Screening crystals that contain oxygen for a target band gap

One candidate at a time, the band gap of 13 crystals that contain oxygen is calculated with PBEsol in SIESTA until one comes to 2.7 eV within 0.2 eV. The formation energy of each candidate, from earlier calculations, is listed below.

| candidate | structure | formation energy (eV/atom) |
|---|---|---|
| Na2SO4 | Fddd | −1.84 |
| LaScAl2O6 | Imm2 | −3.37 |
| Mg2SnO4 | Pbam | −2.30 |
| MgZnCdSnO4 | Pmmm | −1.46 |
| AlFeO3 | R3c | −2.17 |
| Rb2Sn2O3 | R-3m | −1.49 |
| BiFeO3 | R3m | −1.27 |
| CsHSO4 | P2_1/c | −1.64 |
| CaFe2S2O | Pmmn | −1.23 |
| Li4Hg2SiGeO8 | Pm | −1.86 |
| NaVSeO | Pmm2 | −1.31 |
| Ca4Sb2O | I4/mmm | −1.77 |
| ZnSn3O4 | P-1 | −1.25 |

Earlier results for crystals that contain oxygen show that those with a higher formation energy mostly have a smaller band gap, which guides the choice. The first candidate is Ca4Sb2O, with a band gap of 0.9 eV. The result falls short, so a lower formation energy is tried: Mg2SnO4, at −2.30 eV/atom, gives 2.8 eV. This crystal is the one sought, and the search ends.